The question addressed here is at which share of Sr replaced by Ba the lattice parameter c of Sr2ZrO4 (I4/mmm) comes to 13.679 Å within 0.030 Å. Calculations with rigid-ion Morse in LAMMPS 22 Jul 2025 provide the answer. Calculations are available only at the settings 0, 25, 50, 75 and 100 %.

Starting at 25 %, the calculation returns 13.220 Å. This value is too low, and a single run does not show which direction to take, so a second run is made at 50 %. It gives 13.404 Å. The direction was correct but the change too small. A run further on, at 75 %, yields 13.580 Å. Following a straight line through the two latest results leads to about 89 %. The nearest setting, 100 %, produces 13.738 Å. The search ends without a setting that satisfies the tolerance. The results for 75 % and 100 %, adjacent among the available settings, bracket the target of 13.679 Å without falling within the tolerance of it. The closest result is 13.738 Å, obtained with 100 %. A straight line between the two results meets the target near 91 %.